## Candidates among crystals of space group R3 for a chosen density

Among 10 crystals of space group R3, one with a density of 5.145 g/cm³ (tolerance 0.100 g/cm³) is sought. The density is calculated candidate by candidate using MACE-MPA-0 in MACE. For each candidate, the mean atomic mass is known in advance:

```
candidate,mean atomic mass (u)
LaSc2AlO6,35.2
Mg2TiSnO6,31.1
BaSrScBiO6,57.5
LuGa3O6,48.0
Mg2ZrHfO6,41.4
LaSc2InO6,44.0
AlGaIn2S6,51.9
Ni2PtTeO6,53.6
LaSc2GaO6,39.5
Co3MoGe4,70.4
```

Candidates are picked using a trend seen in earlier results for crystals of space group R3, where a higher mean atomic mass mostly goes with a higher density.

The search starts with Ni2PtTeO6, which gives 7.530 g/cm³. The result exceeds the target, so a crystal with a lower mean atomic mass is needed. LaSc2AlO6, with 35.2 u, gives 4.771 g/cm³. A linear estimate from the last two results points to a mean atomic mass of roughly 37.7 u. The closest remaining candidate is LaSc2GaO6, at 39.5 u, which gives 5.314 g/cm³. Search closed after three runs. On the evidence gathered, the wanted mean atomic mass should lie between 35.2 u and 39.5 u. None of the candidates not yet calculated falls in that window. Of those calculated, LaSc2GaO6 came nearest, at 5.314 g/cm³.